At which biaxial strain in the (0001) plane does the density of Si4Ge7Sn3 (R3m) come to 4.63 g/cm³, to within 0.01 g/cm³? This is answered here by PET-MAD-S 1.6 calculations using UPET 0.3.1. Calculations are available only at the settings -1.6, -0.8, 0, +0.8 and +1.6 %.

The initial run is carried out at +0.8 % and gives 4.68 g/cm³. A value that is too high has been obtained up to this point. Given that stretching a crystal usually lowers its density, the next run is made at +1.6 %. The result is 4.63 g/cm³. Agreement with the target within the tolerance is reached, and the search is closed, two runs having been made.